### Finding the biaxial strain in the (110) plane at which ZnN2O6 (Pa-3) reaches a target minimum direct gap

The aim is to find the biaxial strain in the (110) plane at which ZnN2O6 (Pa-3) has a minimum direct gap of 3.46 eV, within 0.01 eV. Each run is a PBEsol calculation in Quantum ESPRESSO. The available settings are -4.5, -3, -1.5 and 0 %, and runs at any other setting are not possible.

The first run, at -4.5 %, gives 3.19 eV. Because the first run sat at the edge of the range and its value was too low, the search can only move in one direction. -3 % is next and yields 3.27 eV. The last two results, joined by a straight line, reach the target at about +0.6 %. At 0 %, the nearest available setting, the result is 3.46 eV. This matches the target within tolerance. Three runs in total.

The table lists every run above in the order of execution.

```
strain (%)  minimum direct gap (eV)
-4.5                           3.19
-3                             3.27
0                              3.46
```